Candidate films with (10-10) faces that contain oxygen for a prescribed work function

The question is which of 14 films with (10-10) faces that contain oxygen has a work function of 3.79 eV, to within 0.10 eV. Candidates are calculated one after the other with r2SCAN in the unnamed plane-wave code.

For each candidate, earlier calculations provide the mean nearest-neighbour distance. They are summarised below.

```
candidate          crystal structure                     film  mean nearest-neighbour distance (Å)
CrAg2O2(10-10)                 P-3m1                    5.0 Å                                2.019
Ti2O(10-10)                CdI2 type                   12.9 Å                                2.090
Ti3S2O(10-10)                      –    8 Å, O at the surface                                2.291
CoPdO2(10-10)                   R-3m                    4.1 Å                                1.848
ZrO(10-10)                     P-62m                   16.7 Å                                2.183
AlAgO2(10-10)                   R-3m                    5.0 Å                                1.836
Cr2CuAg3O4(10-10)                  –  10 Å, Cu at the surface                                2.013
Ta2NbO6(10-10)                 P-3m1                    9.4 Å                                1.984
GaCuO2(10-10)                   R-3m                    6.9 Å                                1.842
Y2CO(10-10)                     R-3m                    5.0 Å                                2.230
Mn2ZnO6(10-10)                 P-31m                   12.4 Å                                1.770
Mg2CdO3(10-10)                 P-3m1                   10.8 Å                                2.023
NaCr2Ag3O4(10-10)                  –  10 Å, Na at the surface                                2.035
Ti6NO(10-10)                   P-31c                    8.9 Å                                2.041
```

Earlier results for films with (10-10) faces that contain oxygen show that the mean nearest-neighbour distance and the work function mostly move in opposite directions. This trend guides the choice of candidates. First, AlAgO2(10-10) is examined. Its work function is 4.95 eV. Too high a value calls for a larger mean nearest-neighbour distance. The candidate Ta2NbO6(10-10), with 1.984 Å, is calculated next and gives 4.21 eV. Drawing a straight line through the two latest results gives a mean nearest-neighbour distance of roughly 2.068 Å. Among those left, Ti2O(10-10) lies nearest, at 2.090 Å. It yields 3.79 eV. This crystal meets the target of 3.79 eV within the tolerance. Three runs were needed in total.